### Which thickness of a film with (11-20) faces gives the wanted work function for TaN (WC type)

Target: a work function of 4.112 eV for TaN (WC type), within 0.010 eV. The setting to vary is the thickness of a film with (11-20) faces. All runs use WC in SIESTA. All structures had first been relaxed with PBEsol. The search is limited to 4.4, 5.9, 7.3 and 8.8 Å. Runs cannot be made at any other setting.

At 4.4 Å, the first calculation gives 3.798 eV. The first run used the setting at one end of the range. Its value was too low. Only settings on one side remain. The next run uses 7.3 Å. It gives 4.083 eV. The change helped but was not enough. A run further on, at 8.8 Å, gives 4.108 eV. That is close enough to 4.112 eV. No further runs are needed.